# Density of NbVSiC (R3m) as a function of biaxial strain in the (0001) plane

Aim: to find the biaxial strain in the (0001) plane at which the density of NbVSiC (R3m) reaches 5.97 g/cm³, within 0.01 g/cm³. Method: PBE calculations in VASP. Only the settings -1.5, -1, -0.5 and 0 % are available for the calculations.

An initial run at -1 % returns 5.94 g/cm³.

At this stage the result is too low, and stretching a crystal usually lowers its density. Setting -1.5 % is therefore run next. It gives 5.97 g/cm³. This meets the target of 5.97 g/cm³ within the tolerance, and the search stops here.